The aim here is to find the pressure at which Ba2Bi2O5 (P2_1/c) has a minimum direct gap of 2.985 eV, give or take 0.008 eV, using calculations with r2SCANh in VASP 6.6.1. The crystal structures had already been relaxed with r2SCAN before these calculations were made. Only certain settings are open to the calculations here, namely 0, 1.5, 3 and 4.5 GPa.

A first calculation at 0 GPa comes out at 3.000 eV.

The search began at an extreme setting, and the result came out too high. That leaves settings on one side only. Trying 3 GPa next gives 2.935 eV.

The target lies between the results at 0 GPa and 3 GPa, so the next run is at 1.5 GPa, between the two. It gives 2.958 eV.

No setting meets the target of 2.985 eV. It lies between the values for the adjacent settings 0 GPa and 1.5 GPa, and both fall outside the tolerance. 0 GPa comes closest, with 3.000 eV. A simple linear interpolation puts the crossing point at around 0.5 GPa.